Searching crystals of space group I-42d for a chosen density

We search 10 crystals of space group I-42d for a density of 2.10 g/cm³, within 0.10 g/cm³, calculating one candidate at a time with rev-vdW-DF2 in CP2K. Our starting point is the mean atomic mass of each candidate, listed below.

```
candidate	mean atomic mass (u)
ZnSnAs2	83
LiAlS2	25
SiS2	31
LiGaS2	35
GeSnP2	63
CO2	15
MgSiP2	29
AlCuS2	39
ScInN2	47
InAuTe2	142
```

Among crystals of space group I-42d, a higher mean atomic mass mostly goes with a higher density, according to earlier results. This guides our next pick.

The first candidate is MgSiP2. It gives 2.26 g/cm³. The value is too high. Next comes LiAlS2, whose mean atomic mass of 25 u is lower, and it gives 2.06 g/cm³. This is the crystal we are looking for, so the search stops here.